Of 11 films with (0001) faces, which reaches an ionisation energy of 9.6 eV, within 0.2 eV? Calculations with r2SCAN in VASP 6.6.1 answer this, one candidate at a time. Geometries come from a prior relaxation with PBEsol.

The band gap of each candidate, known from earlier calculations, is listed below.

\begin{tabular}{lrrr}
\hline
candidate & crystal structure & film & band gap (eV) \\
\hline
CO2(0001) & P3\_121 & 7.7 Å & 6.010 \\
SnO2(0001) & P3\_121 & 6.3 Å & 1.851 \\
Bi2O3(0001) & R-3c & 9.2 Å & 2.366 \\
Si3N4(0001) & P6\_3/m & 5.8 Å & 2.784 \\
La2O3(0001) & P-3m1 & 18.1 Å & 4.374 \\
SiO2(0001) & P3\_221 & 7.3 Å & 4.217 \\
Al5InO9(0001) & – & 13 Å, In at the surface & 2.463 \\
TiZnO3(0001) & R-3 & 9.2 Å & 3.551 \\
CaMg2Bi2(0001) & P-3m1 & 7.6 Å & 1.251 \\
Sn(0001) & P6\_3/mmc & 11.4 Å, H-capped & 0.176 \\
Ba9Al2GaN9(0001) & – & 8 Å, Al at the surface & 0.906 \\
\hline
\end{tabular}

Among films with (0001) faces, those with a larger band gap have mostly had a higher ionisation energy in earlier results, and the search uses this.

The search starts with Bi2O3(0001), which gives 4.1 eV.

The value falls short of the target, so the next candidate has a larger band gap. CO2(0001), at 6.010 eV, gives 9.7 eV.

That is close enough to the target, and this crystal is the one looked for.